Target for SrTe (rock salt): a density of 4.640 g/cm³, within 0.020 g/cm³. I change the biaxial strain in the (001) plane and calculate each setting with SCAN in VASP. I can only run the calculations at -1.5, 0, +1.5 and +3 %.

First setting tried: 0 %. Result: 4.747 g/cm³. Result is too high. From physics, stretching a crystal usually lowers its density. Next I ran +3 %, and it gave 4.510 g/cm³.

The last two runs, joined by a straight line, point to about +1.4 %. The closest I can take is +1.5 %, which gives 4.626 g/cm³. This is within tolerance, so the search ends after three runs.